**Search for a target formation energy among crystals of space group I4mm**

We search 13 crystals of space group I4mm for a formation energy of -0.4050 eV/atom, allowing a tolerance of 0.1000 eV/atom. Each candidate is treated individually with VASP at the PBEsol level. Known values of mean atomic mass for the candidates are given below.

| candidate | mean atomic mass (u) |
|---|---|
| Cd4PbSe2S3 | 91.10 |
| HfNb2Mo2N5 | 62.62 |
| Al3CuPt | 67.91 |
| TiGeTeO2 | 56.02 |
| SrCaTi2O6 | 31.94 |
| AlCoPtRu2 | 96.63 |
| Ca3HfGeO7 | 40.28 |
| Ni6SbSe2 | 70.21 |
| TaW2Si3Ge3 | 94.53 |
| Ti2NbC2N | 37.78 |
| HfVRuN3 | 62.09 |
| Cs2Tl2BrCl5 | 93.17 |
| Ba4Pd8Sb4P3N | 99.73 |

As earlier results for crystals of space group I4mm show, candidates whose mean atomic mass is higher usually have a formation energy that is higher as well. The search is steered by this trend.

The search starts with AlCoPtRu2, which gives -0.1108 eV/atom. The result being too high, the search proceeds to Cd4PbSe2S3, whose mean atomic mass of 91.10 u is lower. It returns -0.4706 eV/atom. Accordingly, this is the crystal in question, and the search ends here.